I look among 10 crystals of space group C2/m for one with a band gap of 3.24 eV, to within 0.10 eV. Each candidate is calculated in turn with LAK in VASP. I did not relax the structures with the method used for these numbers. They were relaxed with PBEsol first. I already have the mean atomic mass for each of them:

```
candidate	mean atomic mass (u)
Cd4SiSnO8	51.7
Al2InN3	35.1
Ti2NbMoS8	45.1
GaIn3N4	58.8
NaTi2BiO6	42.4
VW3Si8	68.9
Pb6Te3Se2S	151.3
YGaInP3	61.1
YGaInSb3	106.5
LiCuAgTe2	86.7
```

My choice follows earlier results for crystals of space group C2/m, in which a higher mean atomic mass mostly came with a smaller band gap.

I start with Cd4SiSnO8: 0.99 eV. Below target, so I go to Al2InN3, with a lower mean atomic mass of 35.1 u, and get 3.56 eV. The linear estimate from the last two results is a mean atomic mass of roughly 37.2 u. The closest remaining candidate is NaTi2BiO6, at 42.4 u. Result: 3.25 eV. It matches 3.24 eV within the tolerance, so this is the crystal I wanted.